This section asks which biaxial strain in the (0001) plane gives CdPbTe2 (R-3m) an in-plane stress of 0.673 GPa, within 0.090 GPa. Each run is a PBEsol calculation in GPAW. The calculations are limited to a fixed set of settings, namely -1.5, -0.75, +0.75 and +1.5 %.

We start at -0.75 %, which gives -0.501 GPa. It is well established that more stretching needs more tensile stress. With the current value too low, the sensible next choice is +0.75 %, and it yields 0.484 GPa. We are heading in the right direction but are not there yet. A run at +1.5 %, further along, gives 0.949 GPa. The target of 0.673 GPa falls in the gap between two neighbouring settings, +0.75 % and +1.5 %. Since neither result is within the tolerance, there is no setting to report. The best available is +0.75 %, which gives 0.484 GPa, and a linear estimate between the two places the target at about +1.05 %.